We look among 9 crystals of space group I-4 that contain oxygen for one with a c-axis lattice thermal conductivity at 300 K of 4.4 W/(m K), within 1.0 W/(m K). The c-axis lattice thermal conductivity at 300 K is calculated with PBEsol in VASP 6.6.1, one candidate after another.

The table below lists the Debye temperature of each candidate, as known from earlier calculations.

| candidate | elastic Debye temperature (K) |
|---|---|
| AlAsO4 | 323.2 |
| SiGeO4 | 367.7 |
| AlNO4 | 477.0 |
| Zr2SiGeO8 | 636.9 |
| LiSnBO4 | 458.1 |
| LiAlGeO4 | 462.4 |
| LiPbBO4 | 350.9 |
| BNO4 | 925.0 |
| BAsO4 | 489.3 |

To guide the choice, we rely on earlier results for crystals of space group I-4 that contain oxygen: in these, a higher Debye temperature is mostly found together with a higher c-axis lattice thermal conductivity at 300 K.

The search opens with LiPbBO4, which gives 6.5 W/(m K). Too high. Following the rule of thumb, we move to a lower Debye temperature and calculate AlAsO4 (323.2 K), which gives 5.0 W/(m K). AlAsO4 meets the target with 5.0 W/(m K), after two runs.